Here the aim is to adjust the biaxial strain in the (001) plane until the in-plane stress of CsW2O6 (Fd-3m) comes within 0.50 GPa of 2.40 GPa. Each run is a calculation with PET-OMat-S in UPET 0.3.1. The available settings are limited to -2, -1, +1 and +2 %, and the answer must be sought among these.

A first calculation is made at -2 %. The result is -4.86 GPa. The current value is too low. From physics we expect the following: more stretching needs more tensile stress. Following this, we continue with +1 % and obtain 2.23 GPa. The result, 2.23 GPa at +1 %, is close enough to 2.40 GPa, and the search ends here after two runs.